**ZnBe10CdO12 (P1): setting the band gap by varying the biaxial strain in the (010) plane**

The aim is to find the biaxial strain in the (010) plane that brings the band gap of ZnBe10CdO12 (P1) to 5.00 eV, with a tolerance of 0.02 eV. Runs were done with HSE06@PBE in GPAW. Structural relaxation was done separately with PBE, and the relaxed structures were used as input. Runs can only be performed at the following settings: 0, +1, +2 and +3 %.

At +3 %, a value of 4.70 eV is obtained. The first run was made at an extreme of the available settings, and its result was too low. Only settings on one side therefore remain, so +2 % was tried next. This gave 4.81 eV. From a straight line through the two most recent results, the target should be met near +0.3 %. The run was made at 0 %, the nearest possible setting, giving 5.01 eV. The target of 5.00 eV is thus met within tolerance, and the search stops here.